For MgPdTe4 (P2_1/c), the volume per atom is to be brought to 27.77 Å³, within 0.03 Å³, by varying the biaxial strain in the (010) plane. Calculations with PET-MAD-S 1.6 in UPET 0.3.1 supply the values. Calculations are available only at -1, -0.5, 0, +0.5 and +1 %.

Run one is made at 0 % and gives 27.45 Å³. It is established that stretching a crystal usually gives it more volume. With the value so far too low, the search continues at +0.5 %. The result is 27.61 Å³. By a linear estimate from the two most recent runs, the target lies at about +1.00 %. At +1 %, the nearest available setting, the result is 27.76 Å³. With the target at 27.77 Å³, the result falls within the tolerance. The search therefore stops.